Search for the biaxial strain in the (010) plane that gives Zn6Te5S (Cm) the wanted minimum direct gap

Here the question is at what biaxial strain in the (010) plane the minimum direct gap of Zn6Te5S (Cm) comes to 0.85 eV within 0.01 eV, and it is answered by PBE calculations run in GPAW 26.7.0. At -1, 0, +1 and +2 %, and at no other setting, runs could be performed.

A value of 0.69 eV is obtained in the first run, at +1 %. This is below the target, and since a single run does not show which direction to take, a second run follows at +2 %, giving 0.59 eV.

Joining the last two runs by a straight line gives an estimate of about -0.6 %, and the closest setting that can be used, -1 %, gives 0.84 eV. The result meets the target of 0.85 eV within the tolerance, which ends the search.